### Finding a target volume per atom in crystals that contain niobium

This search covers 8 crystals that contain niobium. The target is a volume per atom of 16.980 Å³, within 0.300 Å³, and each candidate gets its own r2SCAN run in the unnamed plane-wave code.

Known values of the mean atomic mass for the candidates:

```
candidate           mean atomic mass (u)
LuNbSi2O8 (I-4m2)                   37.7
Nb6BiSb (Pm-3)                     111.0
NbW2Si6 (C222)                      69.9
NbPtMo2 (P4_2/mmc)                 120.0
TaNbMo (P3m1)                      123.3
TaNbW2S8 (Pm)                       74.8
NbWC2 (P-6m2)                       75.2
TaNbAl6 (P4/nmm)                    54.5
```

Earlier results for crystals that contain niobium show that a higher mean atomic mass mostly goes with a larger volume per atom. This guides the choice.

We calculate NbPtMo2 first and get 16.055 Å³. Too low. Next is TaNbMo, whose mean atomic mass is higher, at 123.3 u. The result is 17.134 Å³. The result meets the target of 16.980 Å³, so this is our crystal.